The biaxial strain in the (0001) plane that gives SiGe3 (R-3m) a chosen mean nearest-neighbour distance

The search varies the biaxial strain in the (0001) plane until the mean nearest-neighbour distance of SiGe3 (R-3m) matches 2.4507 Å within 0.0010 Å, using PBE in the unnamed plane-wave code. Runs are possible at 0, +0.5, +1 and +1.5 % only.

At 0 %, the first calculation gives 2.4376 Å.

The value so far is too low. Since stretching a crystal usually moves its atoms apart, the search moves to +1 %, which gives 2.4511 Å.

With this result inside the tolerance, the search concludes after two runs.